## Search over the biaxial strain in the (001) plane for a target band gap of MgAl2O4 (spinel)

Using PBE in FLEUR, we searched for the biaxial strain in the (001) plane at which the band gap of MgAl2O4 (spinel) came to 5.454 eV, within 0.006 eV. The atomic positions and cell shapes came from an earlier relaxation with PBEsol. Runs were possible only at the settings -1.5, -1, -0.5 and 0 %, so the calculations were limited to these values.

A first run was made at 0 %. It gave 5.343 eV. The value from the first run was too low, and that run had been made at one end of the range of settings. This left only settings on one side, and of these -0.5 % was run next, giving 5.388 eV. A linear estimate from the last two runs put the target at about -1.23 %. The closest setting available was -1 %, and the run there gave 5.418 eV. The last two runs, joined by a straight line, pointed to about -1.60 %. Since the nearest available setting was -1.5 %, the run was made there. It gave 5.455 eV. This was within the tolerance of the target, so the search ended.